### Which of the crystals that contain lanthanum has the wanted minimum direct gap

Calculations with PBEsol in VASP 6.6.1, one candidate at a time, should find which of 11 crystals that contain lanthanum has a minimum direct gap of 4.01 eV within 0.10 eV.

For each candidate, the mean nearest-neighbour distance is already known from earlier calculations:

| candidate | mean nearest-neighbour distance (Å) |
|---|---|
| La2ScAlO6 (P2_1/c) | 2.0282 |
| LaBiO3 (R3c) | 2.2872 |
| LaYSc2O6 (Cm) | 2.0988 |
| LaYTa2O8 (P2) | 1.9924 |
| LaH3C3O6 (R3m) | 1.2908 |
| La2Sn2O7 (Fd-3m) | 2.1487 |
| LaYSe3 (Pnma) | 2.8211 |
| Ba2LaSbO6 (R-3) | 2.1943 |
| LaGaO3 (Pnma) | 2.0640 |
| La4AlCuO8 (C2/m) | 2.0881 |
| La2LuTaO7 (Cmmm) | 2.1391 |

The choice follows a trend from earlier results for crystals that contain lanthanum: those with a larger mean nearest-neighbour distance mostly have a smaller minimum direct gap. The first candidate, LaBiO3, gives 3.28 eV. The result lies below the target. We therefore turn to La4AlCuO8, whose mean nearest-neighbour distance of 2.0881 Å is smaller, and obtain 0.24 eV. Against the rule of thumb, La4AlCuO8 takes us further from the target. The mean nearest-neighbour distance does not decide the outcome alone. A smaller mean nearest-neighbour distance should raise the value, so we try LaH3C3O6 (1.2908 Å) and find 4.06 eV. With this result, the search has found the crystal it needs.